Runs in the unnamed plane-wave code with PBE are used to find the shear strain ε_xz at which the shortest interatomic distance of CuAu (P4/mmm) comes to 2.715 Å, to within 0.002 Å. The available settings are 0, +0.29, +0.57, +0.86, +1.14, +1.43, +1.71 and +2 %, and no others.

Starting at +0.29 %, the value comes out at 2.722 Å. Too high. The direction is not yet known, so a second run is made at +0.86 %. It gives 2.711 Å. A straight line through the last two runs reaches the target at about +0.65 %. The nearest available setting, +0.57 %, gives 2.716 Å. The result is within the tolerance. The search is complete after three runs.